We want the pressure at which Ni2AsP (C2/m) has a mean nearest-neighbour distance of 2.3225 Å, within 0.0020 Å. The calculations for this are done with MACE-MPA-0 in MACE 0.3.16. One practical point before we go on: calculations can be done only at 0, 2, 4, 6 and 8 GPa.

For a start, we try 2 GPa, which gives 2.3136 Å. The value so far is too low. Since pressure usually brings the atoms closer together, the next run uses 0 GPa, and it gives 2.3239 Å. We have hit the target of 2.3225 Å closely enough, so no more runs are needed. In total the search took two runs. An interpolation between the runs puts the exact value of 2.3225 Å at about 0.27 GPa.